Searching crystals that contain sulfur for a target c-axis lattice thermal conductivity at 300 K

This search looks for a c-axis lattice thermal conductivity at 300 K of 21.90 W/(m K), within 0.70 W/(m K), among 12 crystals that contain sulfur. Each candidate is calculated in turn with r2SCAN in the unnamed plane-wave code. The table below lists the known mean atomic mass of each candidate.

| candidate | structure | mean atomic mass (u) |
|---|---|---|
| MgAg2SnS4 | I-42m | 61 |
| Zn3HgSeS3 | R3m | 71 |
| Zn2InCuS4 | I-42m | 55 |
| Zn4S3O | P6_3mc | 47 |
| MgCdS2 | I-42d | 50 |
| Cd3HgS4 | P3m1 | 83 |
| ZnCd5S6 | P3m1 | 68 |
| In2S3 | I4_1md | 65 |
| Cu2ZnSnS4 | I-4 | 55 |
| Zn3Cd3Se2S4 | P3m1 | 68 |
| MgZn3SeS3 | P3m1 | 49 |
| Zn8SO7 | P3m1 | 42 |

In earlier results for crystals that contain sulfur, a higher mean atomic mass usually accompanies a lower c-axis lattice thermal conductivity at 300 K. Candidates are chosen with this in mind.

1. Cd3HgS4 is calculated first. The result is 1.81 W/(m K).
2. The value lies below the target, so we move to a lower mean atomic mass. Zn4S3O has 47 u and gives 21.71 W/(m K).

The search is complete after two runs, as this crystal meets the target within the tolerance.